Finding the share of Mo replaced by Al that gives WMoN2 (Cm) a target density of states near the Fermi level

We ask at which share of Mo replaced by Al the density of states near the Fermi level of WMoN2 (Cm) reaches 0.27 states/eV per atom, within 0.01 states/eV per atom. We answer this with PBE calculations in VASP 6.6.1. Calculations are available only at 0, 33.3, 66.7 and 100 %.

We start at 100 %. This gives 0.20 states/eV per atom. A value that is too low results from the first, extreme setting. Only the settings on one side stay in play. 33.3 % follows and gives 0.32 states/eV per atom. A linear estimate from the last two runs points to about 61 %. We run the closest available setting, 66.7 %. This yields 0.27 states/eV per atom. This is within the tolerance, so no further run is needed.